### In3Se2S (Cm): setting the minimum direct gap by way of the biaxial strain in the (100) plane

For In3Se2S (Cm), where does the minimum direct gap hit 1.511 eV, to within 0.006 eV, as we vary the biaxial strain in the (100) plane? We find out with PBE0@PBE in GPAW. All crystal structures had been relaxed with PBE+D3(BJ) before these calculations were run. We're limited here, because the only settings available for a run are -1, 0, +1 and +2 %.

We start at 0 %, which gives 1.587 eV. That's above the target. Since one run can't tell us the direction, we add a run at +2 %, which gives 1.510 eV. That does it: at +2 % we get 1.510 eV, which meets the target of 1.511 eV, after two runs. Between the runs, an interpolation puts the exact value of 1.511 eV at about +1.97 %.